This entry searches for the biaxial strain in the (0001) plane at which the volume per atom of YAlN2 (P3m1) is 13.895 Å³, allowing 0.020 Å³. LDA calculations in VASP supply the values. For reference, the settings that can be run are -2, -1, 0, +1 and +2 %. Values in between cannot be computed directly.

I start at -1 %, which gives 13.660 Å³. The value so far is too low. Since stretching a crystal usually gives it more volume, the next run moves to +1 %, which gives 13.899 Å³. This lies within the tolerance of the target, so the search ends here.